Screening of crystals that contain lanthanum for a target maximum zone-centre phonon frequency without LO shift

The task is to identify which of 10 crystals that contain lanthanum has a maximum zone-centre phonon frequency without LO shift of 319 cm⁻¹ within 20 cm⁻¹. Candidates are calculated one after another with PET-OMat-S, using UPET. For each candidate, the volume per atom has been obtained in earlier calculations. These values are collected in the table below.

| candidate | volume per atom (Å³) |
|---|---|
| LaMg2Pd9 (R-3m) | 18.05 |
| LaGa3Pd2 (P6/mmm) | 18.84 |
| La2V2O9 (C2/m) | 13.72 |
| La2Nb2O9 (C2/m) | 15.25 |
| La3Ga (Cu3Au type) | 30.15 |
| LaZn2AlAs (P4/nmm) | 20.74 |
| LaTaO4 (C2/c) | 14.07 |
| La6AlSb (P4/mmm) | 31.19 |
| LaPb2BiO6 (R-3) | 17.18 |
| RbLaCl4 (R-3m) | 32.60 |

Earlier results for crystals that contain lanthanum show that those with a larger volume per atom mostly have a lower maximum zone-centre phonon frequency without LO shift. This was used to guide the choice of candidates.

1. For RbLaCl4, the first candidate, the maximum zone-centre phonon frequency without LO shift is calculated to be 232 cm⁻¹.
2. Since the value is too low, the search moves to a smaller volume per atom. For La6AlSb, with 31.19 Å³, 166 cm⁻¹ is obtained.
3. For La6AlSb, the deviation from the target increased rather than decreased, indicating that the volume per atom does not fully account for the result. The search proceeds nonetheless. A crystal with a smaller volume per atom is required because the result lies below the target. La3Ga, with a volume per atom of 30.15 Å³, is calculated next and gives 98 cm⁻¹.
4. The result for La3Ga departs from the target despite the rule of thumb. Since the volume per atom is evidently not all that matters, the search is continued with the remaining candidates. With the result below the target, LaZn2AlAs is selected next for its smaller volume per atom of 20.74 Å³. This yields 317 cm⁻¹.

As this value lies within the tolerance of the target, the search among the crystals was concluded with this candidate.